We search 8 crystals that contain gallium for a band gap of 0.89 eV within 0.10 eV, running r2SCAN0 in the unnamed plane-wave code for one candidate after another. Structures come from an earlier relaxation with PBE.

Known values of the mean atomic mass for the candidates:

```
candidate,mean atomic mass (u)
LaSc2GaO6 (R3),39
ScAlGa2In2N6 (Cm),44
GaAgSe2 (I-42d),84
ScAl2GaIn2N6 (Cm),40
GaInSb2 (P-4m2),107
Ga4SbAsP2 (R3m),67
YGa5N6 (P3m1),43
GaInSbP (R3m),84
```

Among crystals that contain gallium, a higher mean atomic mass has mostly gone with a smaller band gap in earlier results. The search uses this to pick candidates.

We start with LaSc2GaO6. Its band gap comes out as 7.23 eV. Above the target, so the search turns to a higher mean atomic mass. GaInSb2, at 107 u, yields 0.85 eV. GaInSb2 meets the target of 0.89 eV with 0.85 eV, after two runs.